### Finding the biaxial strain in the (11-20) plane that gives Zn3BeS4 (P3m1) a chosen mean nearest-neighbour distance

At what biaxial strain in the (11-20) plane does the mean nearest-neighbour distance of Zn3BeS4 (P3m1) reach 2.2544 Å, to within 0.0020 Å? We answer this with calculations using r2SCAN in VASP. We can carry out runs at -2, -1, 0, +1 and +2 % and at no other settings.

Starting at 0 %, we find 2.2473 Å.
So far the value is too low. Physics gives a clear hint here: stretching a crystal usually moves its atoms apart. Following that hint, we move to +2 % and obtain 2.2626 Å.
By a straight-line estimate from the two latest runs, we need about +0.9 %. The closest setting is +1 %, which gives 2.2547 Å.
This is within the tolerance, and the search ends here after three runs.